Which of 13 crystals that contain oxygen had an onset of strong absorption of 2.8 eV, within 0.1 eV? The onset of strong absorption was calculated for one candidate at a time with r2SCAN+rVV10 in VASP 6.6.1. For each candidate, the band gap was known from previous calculations. These values are collected in the following table.

| candidate | band gap (eV) |
|---|---|
| Mn3WO6 (R-3) | 1.014 |
| SiPb5O8 (P-1) | 2.565 |
| SnPb5O8 (P-1) | 2.828 |
| In2Ge2O5 (P-3m1) | 0.459 |
| GePb5O8 (P-1) | 2.627 |
| BiFeO3 (P4mm) | 1.632 |
| GeSn3O6 (R3) | 2.857 |
| LaFeO3 (P4mm) | 1.588 |
| Ge3SnO6 (R3) | 3.203 |
| Lu2Ge2O5 (P-3m1) | 0.732 |
| Ge2O3 (R-3) | 3.139 |
| Mg2ZnSn3O6 (Pm) | 1.323 |
| CO2 (Cmce) | 7.156 |

The choice of candidates drew on a pattern seen earlier in crystals that contain oxygen: where the band gap was larger, the onset of strong absorption was mostly higher as well. The calculation for Ge3SnO6, the first candidate, gave 3.7 eV. That was too high, so the next candidate had a smaller band gap: SiPb5O8, with 2.565 eV. It gave 2.9 eV. That was close enough to 2.8 eV, so this crystal was the one the search had been looking for. It took two runs.